### Selecting from crystals of space group Pnma by effective electron mass

Using PBE+D3(BJ) in VASP 6.6.1, we calculate the effective electron mass of 12 crystals of space group Pnma one at a time until one reaches 0.530 mₑ, within 0.030 mₑ.

Earlier calculations provide the minimum direct gap for each of the candidates, which we collect in the table below.

```
candidate	minimum direct gap (eV)
SbSI	1.661
AsPO4	4.842
BiSeI	1.475
Sb2S3	1.203
Bi2Se3	0.914
P2S3	0.848
P2Se3	0.784
GeF2	4.387
SbSBr	1.802
SbSeI	1.361
BiSBr	1.982
BiSCl	1.895
```

For crystals of space group Pnma, earlier results indicate that the minimum direct gap and the effective electron mass mostly rise together, with a larger minimum direct gap going with a larger effective electron mass. We let this guide the search.

Beginning with AsPO4, we find an effective electron mass of 1.224 mₑ.

The value is too high. A smaller minimum direct gap should help, so we take BiSCl, whose minimum direct gap is 1.895 eV, and obtain 0.785 mₑ.

Since the result is above the target, we turn to a crystal with a smaller minimum direct gap, namely P2S3 (0.848 eV). It gives 0.352 mₑ.

A straight line through the last two results puts the target at a minimum direct gap of about 1.278 eV. Of the candidates left, Sb2S3 comes nearest with 1.203 eV, and it gives 0.518 mₑ.

We have therefore found the crystal in question and can stop here.